This search goes through 10 crystals of space group Imm2 looking for a minimum optical phonon frequency of 40.45 cm⁻¹, within 1.00 cm⁻¹. We run Stillinger-Weber in LAMMPS on one candidate at a time.

For each candidate, the bulk modulus is known from calculations done before. The values are:

```
candidate   bulk modulus (GPa)
Cd5TeSe4                    51
Zn5Te4Se                    61
ZnCdHgS3                    72
Hg5Te4Se                    44
Cd4HgTe5                    43
Zn3TeSeS                    86
Zn7Se6S                     69
CdHg4Se5                    52
Cd5Te4Se                    44
ZnCd2Hg2S5                  69
```

Earlier results for crystals of space group Imm2 show that those with a higher bulk modulus mostly have a higher minimum optical phonon frequency. We use this to guide the choice.

The first candidate is ZnCdHgS3, and it gives 66.54 cm⁻¹. To bring the value down to the target, we chose a crystal with a lower bulk modulus, namely Cd5TeSe4 at 51 GPa. The result is 55.56 cm⁻¹. The value is too high, so we went for Cd4HgTe5, which has a lower bulk modulus of 43 GPa. It gives 39.80 cm⁻¹. So this is the crystal we were looking for, and the search ends after three runs.